## The maximum zone-centre phonon frequency without LO shift of TiSiO4 (Cmmm) as a function of biaxial strain in the (001) plane

The aim is to find the biaxial strain in the (001) plane that brings the maximum zone-centre phonon frequency without LO shift of TiSiO4 (Cmmm) to 874.01 cm⁻¹, to within 4.00 cm⁻¹. Calculations use MACE-MPA-0+D3(BJ) in MACE. Any run has to use one of -2, -1, 0, +1 and +2 %.

A first run at 0 % returns 853.01 cm⁻¹.

This lies below the target. A second run at -1 % sets the direction and gives 872.43 cm⁻¹.

That is close enough to the target of 874.01 cm⁻¹, and the search stops here.